### Pressure needed to reach a target mean nearest-neighbour distance for Si7Ge3 (R3m)

Sought here is the pressure that gives Si7Ge3 (R3m) a mean nearest-neighbour distance of 2.389 Å within 0.002 Å. The values come from PBE in GPAW 26.7.0. Sampling is restricted to 0, 1.5, 3 and 6 GPa, with nothing in between.

The search begins at 6 GPa, with a result of 2.341 Å.
It is known that pressure usually brings the atoms closer together. With the current value too low, that points to 1.5 GPa, and the run there gives 2.376 Å.
By a linear estimate, the target lies at about -0.2 GPa. Running at the nearest setting, 0 GPa, yields 2.390 Å.
This falls within the tolerance, so the search for 2.389 Å ends with three runs.